The task was to find, among 13 films that contain aluminium, one whose ionisation energy was 5.50 eV within 0.04 eV. Candidates were calculated one at a time with HSEsol in VASP 6.6.1. Before these calculations, the crystal structures were relaxed with PBE. Each candidate's band gap, taken from earlier calculations, is given in the table.

| candidate | crystal structure | film | band gap (eV) |
|---|---|---|---|
| Al5As4P(11-20) | R3m | 8.0 Å | 1.84 |
| AlGa2Sb3(100) | Imm2 | 4.4 Å | 1.75 |
| Al5AsP4(11-20) | R3m | 7.9 Å | 1.99 |
| AlB2P3(11-20) | P3m1 | 3.4 Å | 2.26 |
| AlIn2As3(11-20) | P3m1 | 8.5 Å | 1.69 |
| AlN(10-10) | wurtzite | 10.8 Å | 3.79 |
| Al3InSb2P2(010) | Cm | 4.2 Å | 2.37 |
| Al4SbAs2P(11-20) | R3m | 10.2 Å | 1.07 |
| AlGa2As3(100) | I-4m2 | 10.2 Å | 1.45 |
| AlB2N3(100) | Imm2 | 4.1 Å | 2.44 |
| MgAlGaO4(11-20) | R3m | 4.8 Å | 4.30 |
| Al5SbAs3P(010) | Imm2 | 8.2 Å | 1.43 |
| AlGa2Sb2As(11-20) | P3m1 | 6.5 Å | 0.72 |

In earlier results for films that contain aluminium, the ionisation energy was mostly higher when the band gap was larger. The candidates were chosen with this in mind.

We started with MgAlGaO4(11-20), which gave 7.69 eV.

To bring the value down, we picked Al4SbAs2P(11-20), with a smaller band gap of 1.07 eV, and obtained 5.47 eV.

With this result the crystal was identified, and the search was complete.